# Al2O3 (R-3c): matching a target density by varying the share of Al replaced by Ti

The question was at which share of Al replaced by Ti the density of Al2O3 (R-3c) reached 4.31 g/cm³, within 0.04 g/cm³. We answered it with PBEsol calculations in VASP. The available settings were 0, 25, 50, 75 and 100 %. No others could be used.

At 100 %, the first run gave 4.68 g/cm³. The first run had used the setting at one end of the range. Its result was too high. Only settings on one side were left. The next was 50 %. It gave 4.31 g/cm³. This was within the tolerance. The search stopped.